Aim of these runs: find the biaxial strain in the (0001) plane at which the minimum direct gap of ZnGeO3 (R3c) comes to 1.095 eV within 0.020 eV. Method: PBE+D3, program: CP2K. I can only run the calculations at -2, -1, 0, +1 and +2 %.

Starting point: 0 %, giving 1.182 eV. Too high, and the direction is unknown after one run. Second run at +1 %: 1.090 eV. That is within the tolerance, so I stop here after two runs.